# Looking through crystals that contain nitrogen for a crystal of the right mean nearest-neighbour distance

The question is which of 14 crystals that contain nitrogen has a mean nearest-neighbour distance of 1.495 Å, within 0.030 Å. The mean nearest-neighbour distance is calculated for one candidate at a time with PET-MAD-S 1.6+D3(BJ) in UPET.

For each candidate, the known mean atomic mass is given in the following table.

| candidate | mean atomic mass (u) |
|---|---|
| YScGaN3 (Cm) | 40.9 |
| InH4NF4 (I4/mcm) | 20.9 |
| MoSiN2F4 (Amm2) | 28.5 |
| B4PN3 (R-3m) | 14.5 |
| AlB5N6 (P-62m) | 13.8 |
| Si3N4 (I-43d) | 20.0 |
| ScAlN2 (P-6m2) | 25.0 |
| Sc4Al2GaN7 (I4mm) | 28.7 |
| CaZnIN (R3m) | 61.6 |
| Si3Ge3N8 (R-3m) | 29.6 |
| YSc4N5 (I4/m) | 33.9 |
| LiBiNF (R3m) | 62.2 |
| Ge3N4 (Fd-3m) | 39.1 |
| GaInN2 (P3m1) | 53.1 |

Among crystals that contain nitrogen, the earlier results show a trend: a higher mean atomic mass mostly comes with a larger mean nearest-neighbour distance. This tells us where to look. First up is ScAlN2, and its mean nearest-neighbour distance is 2.028 Å. That is too high, so the next candidate should have a lower mean atomic mass: AlB5N6, with 13.8 u. It gives 1.482 Å. This crystal matches the target within tolerance, which ends the search.